**Finding the strain along [111] under uniaxial stress that gives ZnS (zinc blende) a target volume per atom**

This search looks for the strain along [111] under uniaxial stress at which ZnS (zinc blende) reaches a volume per atom of 19.53 Å³, within 0.01 Å³. I ran the calculations with PBE+D3(BJ) in GPAW. I can only run calculations at the following settings: -1, -0.5, 0, +0.5 and +1 %.

I started at +0.5 % and obtained 19.48 Å³. So far the result is too low. It is known that stretching a crystal usually gives it more volume. On that basis I continued with +1 %, which gave 19.53 Å³. The result lies within the tolerance of the target, so no further runs are needed.